**On the pressure required for a given lattice parameter a of WMoP2Br2 (P-6m2)**

The task is to find the pressure at which the lattice parameter a of WMoP2Br2 (P-6m2) reaches 3.1829 Å, within 0.0020 Å. This is answered by calculations with PBE+D3(BJ) in VASP. The settings for which runs can be made are limited to 0, 1, 2 and 4 GPa. Values between or beyond these cannot be calculated.

At 0 GPa, the first calculation yields 3.1951 Å. The current value is too high. It is known that pressure usually shortens the lattice parameters, so the search continues with 2 GPa, which yields 3.1713 Å. The straight line through the two most recent results meets the target at roughly 1.0 GPa. At 1 GPa, the nearest setting available, the result is 3.1831 Å. The result agrees with the target of 3.1829 Å within the tolerance, so the search is complete after three runs.